This memo describes a search among 9 crystals that contain tantalum for a crystal whose formation energy is -1.1437 eV/atom, within 0.0500 eV/atom. Each candidate is calculated in turn with PET-OMat-S in UPET. The table below lists the mean nearest-neighbour distance of every candidate, taken from earlier calculations.

```
candidate          mean nearest-neighbour distance (Å)
TaCoAgRu (Pmmm)                                   2.68
Ti3Ta (Fm-3m)                                     2.82
Ta3Nb2VN6 (P31m)                                  2.05
Ta3Nb2Ru5 (P2/m)                                  2.67
ZrTa (P4/mmm)                                     2.90
Ta8Ni3Pt (I4/m)                                   2.56
Ta2Mo8Si3Ge3 (C2)                                 2.55
TaW7N8 (Fmm2)                                     2.21
Zr2TaNbC2N2 (Pm)                                  2.24
```

The selection is guided by a trend seen in earlier results for crystals that contain tantalum: a larger mean nearest-neighbour distance mostly comes with a higher formation energy.

A first calculation for Ti3Ta gives a formation energy of 0.0906 eV/atom.

Since the value is too high, the next choice is Ta3Nb2VN6, with a smaller mean nearest-neighbour distance of 2.05 Å. The result is -1.1263 eV/atom.

This is the crystal the search was looking for.